Matching a wanted minimum direct gap across crystals that contain aluminium

Among 11 crystals that contain aluminium, one with a minimum direct gap of 3.180 eV within 0.200 eV is sought. PBE+D3(BJ) calculations in CP2K 2026.2, one candidate at a time. The structures used had been relaxed with PBEsol.

Known mean atomic mass of each candidate:

```
candidate  structure  mean atomic mass (u)
ZnAlGaO4        Imma                  32.3
AlGaInN3        P3m1                  42.3
AlGa2As2P         Pm                  57.9
MgAl2O4       spinel                  20.3
Al3AsP2         Imm2                  36.3
Al2GaB3N6         Cm                  20.0
AlBN2           P3m1                  16.5
Al5As2P3          Cm                  37.8
Al2SbP          P3m1                  51.7
AlGaO3          R-3c                  28.9
InAlN2         P-6m2                  42.5
```

Previous results for crystals that contain aluminium mostly pair a higher mean atomic mass with a smaller minimum direct gap, and candidates are chosen accordingly.

For Al2SbP, the first candidate, minimum direct gap is 0.492 eV. Since the result falls short, the next pick has a lower mean atomic mass: ZnAlGaO4 at 32.3 u, yielding 3.285 eV. Match found after two runs: this crystal meets 3.180 eV within tolerance.